Among 11 crystals that contain gallium, one with a maximum zone-centre phonon frequency without LO shift of 441.53 cm⁻¹ (tolerance 20.00 cm⁻¹) is sought. Candidates are calculated one by one using PET-OMAD-S in UPET.

For each candidate, the bulk modulus from earlier calculations is as follows.

```
candidate           bulk modulus (GPa)
Ga2InBi3 (P3m1)                     38
GaAuBi2 (P4/mmm)                    71
GaAlSb2 (R-3m)                      60
Al2GaIn2N5 (I-4m2)                 164
Al2GaSbAs2 (P3m1)                   59
AlGa2InSb4 (Pm)                     48
Ga2In4AsP5 (Pm)                     66
ScGaInN3 (P-3m1)                   189
Ga2CdS4 (I-4)                       40
AlGa2InP4 (P-4m2)                   75
BaSrGa10 (P6/mmm)                   49
```

Guiding rule, from earlier results for crystals that contain gallium: the bulk modulus and the maximum zone-centre phonon frequency without LO shift mostly rise together, so a higher bulk modulus points to a higher maximum zone-centre phonon frequency without LO shift.

The search begins with GaAlSb2, for which the result is 207.96 cm⁻¹. Since the result is below target, Al2GaIn2N5 is chosen for its higher bulk modulus of 164 GPa. It gives 727.50 cm⁻¹. Above target. The next candidate, AlGa2InP4, has a lower bulk modulus of 75 GPa and returns 432.84 cm⁻¹. The value agrees with 441.53 cm⁻¹ within tolerance, which identifies this crystal as the one being searched for.